At what pressure is the band gap of ZnS (zinc blende) equal to 2.27 eV, within 0.02 eV? We settle this with PBEsol calculations in Quantum ESPRESSO. Calculations can be done at 0, 2.5, 5, 7.5 and 10 GPa and at no other settings.

We start at 0 GPa and get 2.10 eV. We started at the edge of the range and landed too low. From here the search can only go one way, so we try 2.5 GPa. This gives 2.22 eV.

That step went the right way but not far enough, so we go further, to 5 GPa. It gives 2.33 eV. The target of 2.27 eV lies between the results for 2.5 GPa and 5 GPa, but neither is within the tolerance. The closest is 2.5 GPa, with 2.22 eV. A straight line between the two results would reach the target at about 3.6 GPa.